The question is which of 14 films that contain chlorine has an electron affinity of 2.28 eV, within 0.10 eV. The electron affinity is calculated with r2SCAN in GPAW 26.7.0, one candidate at a time. Before these calculations, the structures were relaxed with PBEsol, a different method.

Earlier calculations already give the band gap of every candidate. They are listed below.

```
candidate          crystal structure                               film  band gap (eV)
Cd2AsCl(11-20)                   R3m                              4.4 Å            2.2
CsCl(110)                  CsCl type                              5.7 Å            5.2
LiCl(110)                          –             7 Å, Li at the surface            5.9
Na3YCl6(11-20)                   R-3                             10.5 Å            5.0
Ga2AsCl(100)                  Pmn2_1                              4.0 Å            1.5
InCl(001)                          –             9 Å, In at the surface            1.9
Cu2BrCl(010)                  Pmc2_1                             19.9 Å            1.2
Cs2Ga2Br3Cl3(110)               Fmm2                             11.3 Å            1.1
AgCl(001)                  rock salt                              5.4 Å            1.9
LiAgCl2(110)                       –             7 Å, Ag at the surface            2.5
InAuCl2(001)                       –             9 Å, Au at the surface            3.0
RbBa2PCl2(11-20)               P-6m2                              8.9 Å            1.3
Si4Cl(111)                         –  13 Å, H-capped, Cl at the surface            1.1
Cs2HfCl6(111)                  Fm-3m                             11.9 Å            4.8
```

Earlier results for films that contain chlorine show that those with a larger band gap mostly have a smaller electron affinity. I used this to choose the candidates. The search begins with InAuCl2(001), whose electron affinity is 3.56 eV. Too high. I moved to a larger band gap with Na3YCl6(11-20) (5.0 eV), which gives 2.29 eV. This is the crystal I was looking for, so the search ends here.